## Adjustment of thickness of a film with (11-20) faces to a target surface energy in CoCu2Ag (P3m1)

Calculations with PBEsol, carried out in VASP, are used to find the thickness of a film with (11-20) faces at which CoCu2Ag (P3m1) has a surface energy of 1.501 J/m², to within 0.007 J/m². At settings other than 3.9, 5.2, 6.5 and 7.8 Å, no runs could be done.

The search begins at 5.2 Å, where the result is 1.561 J/m². This value is too high. Since a single run does not indicate in which direction to proceed, a second run is made at 7.8 Å. It gives 1.461 J/m².

The target lies between the results at 5.2 Å and 7.8 Å. The next run is therefore at 6.5 Å, between the two, and gives 1.497 J/m². With this value the tolerance is met, and the search is complete.